At which biaxial strain in the (0001) plane does the volume per atom of Ir (hcp) come to 14.60 Å³, within 0.04 Å³? This is determined by calculations with MEAM in LAMMPS. The search is confined to -2, -1, 0, +1 and +2 %, since runs are possible at these settings only.

At 0 %, the first calculation yields 14.17 Å³. Status: the value is too low. It is known that stretching a crystal usually gives it more volume. Setting +1 % lies on the side this indicates, and its result is 14.38 Å³. A straight line through the two latest points meets the target near +2.0 %, so +2 % is chosen. Result: 14.59 Å³. This is within tolerance of the target, and the search ends.